# Ti2AlMoC2 (P6_3mc): the biaxial strain in the (11-20) plane that gives a chosen volume per atom

At which biaxial strain in the (11-20) plane does the volume per atom of Ti2AlMoC2 (P6_3mc) come to 12.27 Å³? The tolerance is 0.03 Å³. Runs are done with PBE in VASP. Calculations can be done for -3, -2, -1 and 0 % and for no other settings.

Starting point: -2 %. Result: 12.11 Å³. The value so far is too low. It is known that stretching a crystal usually gives it more volume. So the next setting is 0 %. It gives 12.47 Å³. A straight line through the last two runs reaches the target at about -1.1 %. The nearest available setting is -1 %. It gives 12.29 Å³. The value is within the tolerance. The target was 12.27 Å³. Runs made: three runs.

The table below gives every run described above, in order.

\begin{tabular}{lr}
\hline
strain (\%) & volume per atom (Å³) \\
\hline
-2 & 12.11 \\
0 & 12.47 \\
-1 & 12.29 \\
\hline
\end{tabular}